This section identifies which of 14 crystals that contain niobium has a mean nearest-neighbour distance of 2.091 Å, within 0.030 Å. The mean nearest-neighbour distance is calculated for one candidate at a time with PBEsol in VASP.

The following table gives the known mean atomic mass of every candidate.

```
candidate       structure  mean atomic mass (u)
TaNb3Ge4Sn2Sb2       I4mm                   103
TaNbO4            P-42_1m                    56
Nb4As3P                C2                    78
TiNbIr6             P-6m2                   162
Hf3Nb2S10          I4/mmm                    69
NbCoMo               Ima2                    83
Nb2CN                Amm2                    53
NbBiO4           I4_1/amd                    61
Hf3Nb3Al6C10        P-3m1                    50
TiNbO4               Pnc2                    34
TiNbH4               R-3m                    24
HfTi2Nb3N6           C2/m                    53
TaNbGa2O8              P2                    45
Li2NbAgO4           P-6m2                    35
```

Earlier results for crystals that contain niobium show that those with a higher mean atomic mass mostly have a larger mean nearest-neighbour distance. This trend guides the choice of candidates.

The first candidate is Nb2CN, with a mean nearest-neighbour distance of 2.183 Å. The value lies above the target. The search therefore moves to TaNbGa2O8, with a lower mean atomic mass of 45 u, and obtains 1.926 Å. The value lies below the target. The search therefore moves to Hf3Nb3Al6C10, with a higher mean atomic mass of 50 u, and obtains 2.100 Å. With its result inside the tolerance, this crystal is the one sought, and no further candidates are examined.